This protocol describes a search for the biaxial strain in the (010) plane at which the effective hole mass of ScAlGa4In2Se12 (P1) equals 0.725 mₑ within 0.020 mₑ. All runs use PBEsol in the unnamed plane-wave code. For this question, only the settings -1.5, -0.75, 0, +0.75 and +1.5 % are open to us in the runs.

The starting point is 0 %, with a result of 0.786 mₑ.

Too high. To learn the direction, we make a second run at -0.75 %, which yields 0.812 mₑ.

From a linear estimate through the two most recent runs, the target should lie at about +1.76 %. The next run is at +1.5 %, the nearest available setting, and gives 0.695 mₑ.

The last two runs, joined by a straight line, point to roughly +0.92 %. At +0.75 %, the nearest setting available, the result is 0.772 mₑ.

No available setting meets the tolerance. The target of 0.725 mₑ falls between the results for the neighbouring settings +0.75 % and +1.5 %, yet both miss it by too much. Closest is +1.5 %, which gave 0.695 mₑ. Interpolating linearly between the two results, the target would be reached at about +1.21 %.